# Identification of a crystal with a given elastic constant C12 among crystals of space group P-3m1

Among 14 crystals of space group P-3m1, we seek a crystal whose elastic constant C12 equals 115.57 GPa to within 6.00 GPa. Candidates are calculated one after the other with MACE-MPA-0, using MACE. The following table lists the candidates together with their volume per atom, taken from earlier calculations.

| candidate | volume per atom (Å³) |
|---|---|
| Nb2VCN2 | 10.3 |
| MgBe2As2 | 16.3 |
| Ba3ZrPb2O9 | 16.1 |
| Sc2O3 | 11.3 |
| Al3Co2 | 13.7 |
| CoNiSn2 | 17.4 |
| CrFeP2 | 11.9 |
| Ta3Nb3C2S4 | 14.5 |
| HfNb2O6 | 10.8 |
| Ta3Nb3B4C2 | 11.9 |
| InAu2BiO4 | 17.1 |
| LuScAl2O6 | 11.0 |
| BaCu2GeO4 | 16.8 |
| LuSc2N3 | 12.1 |

Among crystals of space group P-3m1, a larger volume per atom has mostly gone with a lower elastic constant C12 in earlier results, and the choice is made accordingly.

1. The search begins with Nb2VCN2. Its elastic constant C12 is 202.41 GPa.
2. This is too high, so a crystal with a larger volume per atom is taken next: Ta3Nb3C2S4, with a volume per atom of 14.5 Å³. It gives 109.76 GPa.

This is the crystal that was looked for, and the search stops here.